Sheets that contain tin: screening by minimum direct gap

Target minimum direct gap: 3.235 eV, within 0.100 eV. Candidates: 14 sheets that contain tin. Calculated one by one, PBEsol, VASP.

Earlier calculations give the mean nearest-neighbour distance of each candidate. They are listed below.

| candidate | mean nearest-neighbour distance (Å) |
|---|---|
| HfSnO4 | 2.09 |
| BaSn3O4 | 2.19 |
| SnPbSeS | 2.67 |
| Sc2SnTe4 | 2.93 |
| InSnSbTe4 | 3.00 |
| ZnSn5O6 | 2.12 |
| SnBiSbS4 | 2.76 |
| TiSnO3 | 1.99 |
| HfSn3Se6S2 | 2.64 |
| CaSn3O4 | 2.17 |
| ZrSn2Se6 | 2.69 |
| SrSn3O4 | 2.18 |
| Sn2Se3S | 2.65 |
| ZnSnCl6 | 2.45 |

Earlier results on sheets that contain tin: as the mean nearest-neighbour distance rises, the minimum direct gap mostly falls. A larger mean nearest-neighbour distance usually means a smaller minimum direct gap. This guides which candidate to try.

1. Began with Sc2SnTe4, which gives 0.905 eV.
2. Under target, so smaller mean nearest-neighbour distance next. Candidate HfSnO4, mean nearest-neighbour distance 2.09 Å. Result: 3.185 eV.

The crystal we looked for is found. The search ends.